**Identifying a crystal with the required degree of spin polarisation near the Fermi level among crystals of space group P3m1 that contain sulfur**

Calculations with PBE+D3(BJ) in GPAW are carried out on 10 crystals of space group P3m1 that contain sulfur, one at a time, to find one with a degree of spin polarisation near the Fermi level of 45.9 %, within 2.0 %.

The table below lists the previously calculated volume per atom for each of the candidates.

| candidate | volume per atom (Å³) |
|---|---|
| NbVTeS3 | 19.270 |
| TiVSeS3 | 18.082 |
| ZrV2Se5S | 20.188 |
| VMo2Se3S3 | 18.083 |
| VSn2Se3S3 | 21.945 |
| V2TeSe2S | 19.673 |
| NbReSe3S | 19.526 |
| TiWTeS3 | 19.205 |
| ZrVSe2S2 | 20.301 |
| ReMoSe3S | 18.850 |

Earlier results for crystals of space group P3m1 that contain sulfur show that those with a larger volume per atom mostly have a higher degree of spin polarisation near the Fermi level. This relation is used to guide the choice of candidates.

TiWTeS3 is taken as the first candidate. The calculated degree of spin polarisation near the Fermi level is 38.9 %.

As the result is too low, a candidate with a larger volume per atom is taken next. For NbReSe3S (19.526 Å³), the calculation gives 7.5 %.

The calculation for NbReSe3S moves the result away from the target. Since this contradicts the rule of thumb, the volume per atom cannot be the only relevant factor. The search proceeds with the remaining candidates. Since the result falls short of the target, the next candidate should have a larger volume per atom. ZrVSe2S2, at 20.301 Å³, is selected and yields 64.0 %.

From the last two results, a linear estimate indicates a volume per atom of approximately 20.053 Å³. The next candidate is therefore ZrV2Se5S (20.188 Å³), with the result 44.6 %.

With this result the search is complete after four runs. The crystal matches 45.9 % within the tolerance.